This section looks among 15 crystals that contain silver for one whose elastic constant C12 lies within 3.00 GPa of 89.50 GPa. Each candidate was calculated in turn with PET-MAD-S 1.6 in UPET. The formation energy of each candidate is known from earlier calculations and is listed in the following table.

```
candidate                  formation energy (eV/atom)
InAgS2 (I-42d)                                  -0.59
CuAg2Sn (Heusler)                                0.16
Cu3Ag3Au2 (P4mm)                                 0.00
Li4CuAgP2 (R3m)                                 -0.52
BaAg4SbP (R3m)                                  -0.36
MgAgF3 (cubic perovskite)                       -2.78
NaAgBrCl (R3m)                                  -1.30
AlCuAg2 (I-4m2)                                 -0.01
La2MgCdAg4 (P4/mmm)                             -0.28
InAgCl2 (R-3m)                                  -0.76
YGaAg2H8 (I-4)                                   0.02
InCuAgAu (P3m1)                                  0.09
Cs2YAgCl6 (P4/mmm)                              -2.13
AlGaAg2S4 (I-4)                                 -0.80
YInAg2H8 (I-4)                                   0.08
```

The choice was guided by earlier results for crystals that contain silver, in which a higher formation energy mostly came with a higher elastic constant C12.

I began with La2MgCdAg4, which gave 58.09 GPa.

This is too low, so I turned to a crystal with a higher formation energy: CuAg2Sn, whose formation energy is 0.16 eV/atom. It gave 89.81 GPa.

With this result inside the tolerance, this crystal is the one sought, found after two runs.